I want the strain along [100] under uniaxial stress at which MgCd3Se4 (Amm2) has a density of 5.000 g/cm³, to within 0.004 g/cm³. The runs are r2SCAN calculations in VASP. Runs are possible at -3, -1.5, 0, +1.5 and +3 % only, so I have to work with those points.

Run 1, at 0 %, gives 4.977 g/cm³. The value so far is too low. Since stretching a crystal usually lowers its density, I moved to −1.5 %, which gives 5.000 g/cm³. The result matches the target of 5.000 g/cm³ closely enough, so I end the search.